It is to be determined at which strain along [100] under uniaxial stress the maximum zone-centre phonon frequency without LO shift of SiGe2SnO8 (Cmmm) is 832.5 cm⁻¹, with a tolerance of 0.5 cm⁻¹. PBEsol calculations in VASP 6.6.1 are used for this. The runs are limited to -1.5, -1, -0.5 and 0 %, and no other settings can be calculated.

A first run was made at −0.5 %, giving 835.2 cm⁻¹. The result is too high. Since one run does not show which way to go, a second run was made at −1.5 %, giving 843.0 cm⁻¹.

A linear estimate from the last two runs places the target near −0.15 %. The closest available setting is 0 %, where 832.7 cm⁻¹ was obtained. The value is accepted, since it falls within the tolerance of the target. The search ends after three runs.